Target: a band gap of 1.01 eV ± 0.03 eV for Ge2SeS (single layer). Setting varied: biaxial strain in its plane. Method: revTPSS in VASP 6.6.1. Before the property calculations, each structure was relaxed with PBE. Runs are available only at -2.4, -1.2, 0, +1.2 and +2.4 %.

A first calculation at 0 % yields 1.39 eV.
This is too high, and one run does not show which way to go, so a second run is made at +1.2 %. It gives 1.57 eV.
From the last two runs, a straight line places the target at roughly -2.5 %, so the nearest available setting, -2.4 %, is run next and gives 0.99 eV.
The result matches the target of 1.01 eV within the tolerance, so the search stops after three runs.